# Finding the pressure that gives Mg2Sn (antifluorite) a chosen volume per atom

We look for the pressure that brings the volume per atom of Mg2Sn (antifluorite) to 24.666 Å³, with a tolerance of 0.100 Å³, using r2SCAN calculations in GPAW. Calculations are possible at 0, 1.5, 3, 4.5 and 6 GPa, but not at any setting in between.

We start at 0 GPa, which gives 25.711 Å³. Our value is too high. It is known that pressure lowers the volume per atom, so the search continues with 3 GPa. This gives 24.282 Å³.

A linear estimate from the last two runs puts the target at about 2.2 GPa. The nearest setting we can use is 1.5 GPa, giving 24.946 Å³. No available setting meets the target. The results for the neighbouring settings 1.5 GPa and 3 GPa bracket 24.666 Å³, yet both lie outside the tolerance. The best we can do is 1.5 GPa, which gives 24.946 Å³, and linear interpolation puts the target at roughly 2.1 GPa.